This search determined the biaxial strain in its plane at which the mean nearest-neighbour distance of GaTlS2 (single layer) equalled 2.4738 Å within 0.0010 Å, using PBEsol in VASP. At no setting other than -1, 0, +1 and +2 % was a run possible.

Starting at 0 %, the calculation returned 2.4641 Å.

It was known that stretching a crystal usually moves its atoms apart. As the value was too low, +1 % was chosen next, and it gave 2.4733 Å. With 2.4733 Å at +1 %, the target of 2.4738 Å was met after two runs.